Which of 11 crystals that contain zinc has a minimum direct gap of 1.523 eV, within 0.100 eV? To find out, we calculate the minimum direct gap for one candidate after another with WC in GPAW.

The table below collects the formation energy for every candidate, taken from earlier calculations.

```
candidate	structure	formation energy (eV/atom)
Zn2AsI	R3m	-0.294
ZnAl4CdO8	F-43m	-2.576
LiZnSb	P6_3mc	-0.376
MgZnCdSe3	P3m1	-0.802
ZnCdHgTe3	Imm2	-0.301
MgZnO2	R-3m	-2.075
LiZnN	half-Heusler	-0.310
Zn2HgTe2Se	I-4m2	-0.368
CaZnO2	R3m	-2.056
ZnCdSeS	P3m1	-0.658
CdZnS2	P3m1	-0.701
```

The choice is guided by a pattern seen in earlier results for crystals that contain zinc: a higher formation energy mostly comes with a smaller minimum direct gap.

For Zn2AsI, the first candidate, the calculation yields 0.275 eV.

Because the result is too low, we choose MgZnCdSe3 next, whose formation energy of -0.802 eV/atom is lower. Its value is 0.949 eV.

Below target. The next choice is CaZnO2, with a lower formation energy of -2.056 eV/atom. Its result is 1.593 eV.

Since the result agrees with the target value, 1.523 eV, within the tolerance, this is the crystal we wanted.